### The shear modulus of crystals of space group Amm2 that contain sulfur and a search for a target value

Here we search 12 crystals of space group Amm2 that contain sulfur for a shear modulus of 37.15 GPa. The tolerance is 0.80 GPa. We calculate one candidate after the other with PET-OMAD-S in UPET.

We already know the mean nearest-neighbour distance of each candidate from earlier calculations:

```
candidate      mean nearest-neighbour distance (Å)
RbNbS3                                        2.50
Cd4TeSeS2                                     2.58
KNaY4Cu2S8                                    2.54
ZnCd3TeSe2S                                   2.55
Zn4Te2SeS                                     2.45
CsK5S6                                        2.65
Zn4TeSe2S                                     2.40
K5PS4Cl2                                      2.64
Zn2CdHg5Se4S4                                 2.47
Li2Nb3TeS6                                    2.47
Nb3Cu2TeS6                                    2.37
Mg3ZnTeSe2S                                   2.52
```

We can lean on earlier results for crystals of space group Amm2 that contain sulfur. In those, crystals with a larger mean nearest-neighbour distance mostly had a lower shear modulus. The choice follows this trend. We begin with Zn2CdHg5Se4S4 and get 17.01 GPa. Too low. The next candidate should have a smaller mean nearest-neighbour distance. We choose Nb3Cu2TeS6, whose mean nearest-neighbour distance is 2.37 Å, and get 36.69 GPa. This is the crystal we were looking for.